For B (R-3m), the strain along [1-100] under uniaxial stress is varied until the band gap is 2.002 eV within 0.004 eV. All runs use GLLB-SC in GPAW 26.7.0. Structures were relaxed beforehand with r2SCAN. Runs are possible only at the following settings: -0.75, 0, +0.75 and +1.5 %.

At 0 % the result is 1.988 eV. Too low. With one run the direction is unknown, so a second run is made at −0.75 %: 1.900 eV. The change was in the wrong direction. A run at +0.75 % yields 1.989 eV. The change was in the right direction but insufficient, so +1.5 % is next: 1.999 eV. This meets the target within the tolerance. The search ends after four runs.